I was looking for one among 10 crystals that contain lead with an effective electron mass of 0.41 mₑ, to within 0.04 mₑ. Each candidate was calculated in turn in VASP using LAK. The crystal structures had been relaxed with PBEsol before these calculations.

The table below lists the band gap of each candidate, taken from earlier calculations.

| candidate | structure | band gap (eV) |
|---|---|---|
| BaZr2PbO6 | Pmm2 | 4.1 |
| ZrGePbO6 | P2 | 2.7 |
| SiGePb2O8 | P-4m2 | 1.2 |
| Y2SnPbO6 | R-3 | 3.7 |
| Sr2TiPbO6 | I4/m | 2.3 |
| HfTiSnPbO6 | F-43m | 2.7 |
| ZrSnPb2O6 | Amm2 | 3.0 |
| Cd2GePbO6 | R3 | 0.7 |
| ZnPbTe2 | P-4m2 | 0.4 |
| HgPbSe2 | P3m1 | 0.8 |

I relied on a trend seen in earlier results for crystals that contain lead: a larger band gap mostly came with a larger effective electron mass. I started with Y2SnPbO6, which gave 1.21 mₑ. Too high, so I moved to a smaller band gap and tried SiGePb2O8, whose band gap is 1.2 eV. The result was 0.27 mₑ. The result fell short, so the next pick was Sr2TiPbO6, which has a larger band gap (2.3 eV). That gave 0.39 mₑ. That was within the tolerance of the target, so this crystal was the one I was looking for.